### Finding the pressure that gives BiClO (P4/nmm) a target density

We ask at which pressure the density of BiClO (P4/nmm) reaches 7.752 g/cm³, within 0.040 g/cm³. We answer this with PBE+D3(BJ) calculations in GPAW. Calculations are available only at 0, 2, 4, 6 and 8 GPa.

Our first run uses 8 GPa and returns 8.534 g/cm³. The result to date is too high. The next step follows from the fact that pressure raises the density. Setting 4 GPa gives 8.198 g/cm³. A linear estimate from the last two runs points to about −1.3 GPa. We run the closest available setting, 0 GPa. This yields 7.730 g/cm³. This agrees with the target within the tolerance, and the search ends.

All runs are listed below in the order in which they were made.

| pressure (GPa) | density (g/cm³) |
|---|---|
| 8 | 8.534 |
| 4 | 8.198 |
| 0 | 7.730 |